# Matching a wanted mean nearest-neighbour distance within crystals that contain germanium

The task is to find, among 16 crystals that contain germanium, a crystal whose mean nearest-neighbour distance is 1.7719 Å within 0.0300 Å. Calculations with PET-OMat-S in UPET treat one candidate after another.

The candidates and their known mean atomic masses are as follows.

\begin{tabular}{lr}
\hline
candidate & mean atomic mass (u) \\
\hline
Ti3WSi3Ge (Pm) & 60.54 \\
CrNiGe (P6\_3/mmc) & 61.11 \\
LiAgGeS3 (P2\_1) & 47.27 \\
NiPtGe2 (Pmn2\_1) & 99.76 \\
Fe5NiGeSn (Amm2) & 66.16 \\
Pt6Si2Ge (P-6) & 144.36 \\
Si2GeN4 (Cc) & 26.40 \\
Si3Ge4SnC8 (Fmm2) & 36.85 \\
Ge4SeS3 (Pm-3m) & 58.21 \\
CaCoNiGe2 (I-4m2) & 60.59 \\
Sc2GeTe2Se2 (I-4m2) & 82.24 \\
Ti2VCo2Ge (P-6m2) & 56.20 \\
Si4Ge3C (P-43m) & 42.78 \\
Ti3Pt3SiGe2 (P3m1) & 100.24 \\
Y2GeTe4 (I-4m2) & 108.69 \\
Ta3Ge (Pm-3n) & 153.87 \\
\hline
\end{tabular}

Previous work on crystals that contain germanium shows that their mean atomic masses and mean nearest-neighbour distances mostly increase together, which guides the selection.

The calculation for Y2GeTe4, the first candidate, gives 3.0466 Å. The last value is too high. A lower mean atomic mass points to Si3Ge4SnC8, at 36.85 u, which gives 1.9549 Å. Since the value exceeds the target, Si2GeN4 follows, with a lower mean atomic mass of 26.40 u. It yields 1.7622 Å. The search stops here, since this crystal meets the requirement. It took three runs.